At which biaxial strain in its plane does the maximum zone-centre phonon frequency without LO shift of Mo2SeS3 (single layer) come to 468.11 cm⁻¹, to within 0.70 cm⁻¹? We answer this question with LDA calculations in GPAW 26.7.0. Runs may be carried out at -1.6, -0.8, 0, +0.8 and +1.6 %, and at no other settings.

Starting at +0.8 %, we obtain 457.95 cm⁻¹. The value falls short of the target, but one run does not tell us which way to proceed. We therefore try −0.8 %, which gives 464.74 cm⁻¹.

Drawing a straight line through the two most recent points, we expect the target at roughly −1.59 %. The closest setting we can use is −1.6 %. It gives 467.80 cm⁻¹. The result therefore meets the target within the tolerance. In total, three runs were needed.

For reference, the table below lists every run described above, in the order in which it was made.

| strain (%) | max. phonon at Γ, no LO shift (cm⁻¹) |
|---|---|
| 0.8 | 457.95 |
| −0.8 | 464.74 |
| −1.6 | 467.80 |